A search of crystals that contain phosphorus for a prescribed shear modulus

The question is which of 10 crystals that contain phosphorus has a shear modulus of 76 GPa, within 2 GPa. The shear modulus is calculated for one candidate at a time with PET-OMat-S in UPET. Earlier calculations provide the volume per atom for all candidates. These values are collected below.

| candidate | volume per atom (Å³) |
|---|---|
| GaIn4Sb2P3 (Imm2) | 28.985 |
| B6As2PN3 (P31m) | 9.508 |
| TaNb3P4 (Cmmm) | 16.422 |
| BaSrIn4P4 (P-3m1) | 27.803 |
| Al2CuPSe2 (I-4m2) | 21.672 |
| Al4As2PN (P-42m) | 18.850 |
| AlGa3Sb3P (R3m) | 27.594 |
| LiLaGeP2 (Pmmm) | 19.425 |
| In7AsP6 (R3m) | 26.886 |
| CeFeCoP2 (I-4m2) | 14.931 |

Earlier results for crystals that contain phosphorus show that those with a larger volume per atom mostly have a lower shear modulus. This guides the choice of the next candidate.

The search begins with GaIn4Sb2P3. Its shear modulus is 26 GPa. The result falls short of the target. The next candidate is therefore TaNb3P4, whose volume per atom is smaller at 16.422 Å³. Its result is 75 GPa. With this result the search among the crystals is complete, after two runs.